Matching a target maximum instantaneous d-shell moment within a set of crystals that contain tantalum

Among 14 crystals that contain tantalum, we look for a maximum instantaneous d-shell moment of 1.740 μB, give or take 0.010 μB. The candidates are calculated one after another using PBEsol+DMFT in w2dynamics. Structural relaxation was done in a separate step with PBEsol, ahead of these calculations. The DMFT results are for the paramagnetic state at 600 K.

Here is the maximum lasting d-shell moment of each candidate, as found in earlier calculations.

```
candidate,max. lasting moment of a d shell (μB)
ZrTaV4 (Pmma),0.305
TaV3C4 (Pm-3m),0.121
TiTaVC3 (Imm2),0.195
TaAlCoRu (P4mm),0.261
TaMo (CsCl type),0.036
TaVSe5 (P-1),0.879
ZrTaV4 (F-43m),0.283
Ta3MoN2 (P3m1),0.138
TaFe3 (Cu3Au type),0.738
Ta3V2N5 (P-6m2),0.052
TiTaNbN3 (Amm2),0.134
Ta3VCN3 (P3m1),0.214
ZrTaV4 (I-4m2),0.281
TaNbFe6 (P4/mmm),0.760
```

Earlier results give us a hint for crystals that contain tantalum. Those whose maximum lasting d-shell moment is larger mostly have a maximum instantaneous d-shell moment that is larger, so we pick candidates with that in mind.

Our first calculation is for TaVSe5, and it gives a maximum instantaneous d-shell moment of 2.037 μB. That is too high, so the next candidate should have a smaller maximum lasting d-shell moment: ZrTaV4 (Pmma), with 0.305 μB. It gives 1.910 μB. With the result above the target, the next choice is TaMo, which has a smaller maximum lasting d-shell moment of 0.036 μB. Its result is 1.726 μB. Drawing a straight line through the two latest results suggests a maximum lasting d-shell moment of about 0.056 μB. The closest remaining candidate is Ta3V2N5 (0.052 μB), which gives 1.676 μB. The result for Ta3V2N5 moved away from the target, against the rule of thumb, so the maximum lasting d-shell moment is not all that counts. The search goes on. We need to go up, so we try a larger maximum lasting d-shell moment: Ta3MoN2 at 0.138 μB, which gives 1.770 μB. From a straight line through the last two points, the target should sit at a maximum lasting d-shell moment of about 0.111 μB. TaV3C4, at 0.121 μB, is the closest one left and gives 1.738 μB. With this result within the tolerance, we have found our crystal after six runs in total.